Finding the biaxial strain in the (0001) plane that gives GaInAs2 (P3m1) a desired volume per atom

Suppose we need the volume per atom of GaInAs2 (P3m1) to be 25.39 Å³, within 0.03 Å³. Calculations with PBEsol in SIESTA 5.4.2 tell us which biaxial strain in the (0001) plane achieves this. Calculations are available only at the following settings: -1.5, -1, -0.5 and 0 %.

At −1 %, the first run gives 25.57 Å³. With the result too high, we can rely on a simple physical fact: stretching a crystal usually gives it more volume. The setting that this suggests next is −1.5 %, and it gives 25.37 Å³. This is close enough to 25.39 Å³ to end the search, which took two runs in total. An interpolation between the runs places the exact value of 25.39 Å³ at roughly −1.450 %.